Which of 14 crystals of space group C2/m has a volume per atom of 21.63 Å³, within 0.50 Å³? The volume per atom is calculated for one candidate at a time, with SevenNet-l3i5 in SevenNet.

We already have the mean atomic mass for all candidates:

```
candidate   mean atomic mass (u)
Ti3SnO8                     32.5
CsSrFe4As4                  74.4
HfCdO3                      67.8
Sr2MgB2S6                   37.6
NiCuAg2Sn4                 101.6
Al3InN4                     31.5
Zn2CuSnO4                   47.1
HfSnO4                      60.2
HfNb3O8                     48.8
Mg4Zn3O7                    29.0
MnGa2FeF10                  31.4
Pb5SeS4                    124.3
GdAlO3                      46.4
MgBi2O6                     59.8
```

Earlier results for crystals of space group C2/m show a trend. Those with a higher mean atomic mass mostly have a larger volume per atom. This guides the choice.

We start with CsSrFe4As4. The result is 19.98 Å³. This falls short. A higher mean atomic mass should help, so NiCuAg2Sn4 is tried. Its mean atomic mass is 101.6 u, its result 21.30 Å³. Close enough. This is the crystal with a result near 21.63 Å³, and no more candidates are needed.